A volume per atom of 11.9 Å³, within 0.6 Å³, is looked for among 11 crystals of two elements. Candidates are calculated singly with PET-MAD-S 1.6+D3(BJ) in UPET 0.3.1. Known values of mean atomic mass for all candidates are given in the following table.

```
candidate             mean atomic mass (u)
K2O (antifluorite)                   31.40
RuSi (P2_13)                         64.58
Mg2Sn (antifluorite)                 55.77
CuCl (wurtzite)                      49.50
FeP2 (Pnnm)                          39.26
Zn3P2 (Ia-3)                         51.62
AuCl (wurtzite)                     116.21
Si3N4 (Fd-3m)                        20.04
HgBr2 (P4_2/nmc)                    120.13
NiO2 (P-3m1)                         30.23
As2S3 (P-1)                          49.20
```

For crystals of two elements, earlier results indicate that the volume per atom is mostly larger when the mean atomic mass is higher. This trend was applied when selecting candidates.

1. First, Zn3P2 is tried, giving 17.9 Å³.
2. Too high a value is found, so the search moves to a lower mean atomic mass. For NiO2, with 30.23 u, 9.9 Å³ is obtained.
3. Fitting a straight line to the last two results gives a mean atomic mass of about 35.58 u. So FeP2 is next, at 39.26 u. Its result is 12.3 Å³.

This crystal is therefore the one that was sought, and the search ends after three runs.